**Finding the biaxial strain in the (001) plane that gives PbTiO3 (I4/m) the minimum direct gap we want**

Which biaxial strain in the (001) plane gives PbTiO3 (I4/m) a minimum direct gap of 2.34 eV, to within 0.01 eV? We find out by calculating with PW91 in GPAW 26.7.0. Before these calculations, we relax the crystal structures with a different method, r2SCAN. The settings we can actually compute are 0, +1.2, +2.4 and +3.6 %, and that is the full list.

The first run, at 0 %, gives 2.23 eV.

Starting at an end of the range, we get a value that is too low. That leaves one direction to search in. +1.2 % comes next and gives 2.28 eV.

Fitting a straight line to the last two results, we land at roughly +2.6 %. The closest setting is +2.4 %, and there we get 2.34 eV.

Close enough: the result sits within the tolerance, so the search ends here.